Picking one of the crystals of space group P-62m by its density

Our goal is a crystal with a density of 6.60 g/cm³, within 0.30 g/cm³, among 16 crystals of space group P-62m. With SevenNet-l3i5 in SevenNet, we calculate one candidate at a time until we find one.

The mean atomic mass of every candidate is known in advance and is given in the following table.

```
candidate    mean atomic mass (u)
Ga6Si2B                        54
HfGaCo                        102
Zr3CuPd3Si2                    79
ZrCuP                          62
HfRhGe                        118
Co2NiPtP2                      72
YGaSn                          92
FePtAs                        109
ZrHfW2Si2                     116
HfTa5N6                        97
FePtP                          94
FePtSb                        124
Mg4AsBr5                       57
Ta2NbP3                        91
Ru5Re                         115
CoPdGe                         79
```

Earlier results for crystals of space group P-62m show that those with a higher mean atomic mass mostly have a higher density, and we use this to guide the choice of candidates.

1. We start with FePtAs, whose density comes out as 12.46 g/cm³.
2. Too high. A crystal with a lower mean atomic mass should bring us closer, so we try ZrCuP with 62 u, which gives 6.78 g/cm³.

That makes this crystal the one sought, and no further candidates need to be checked.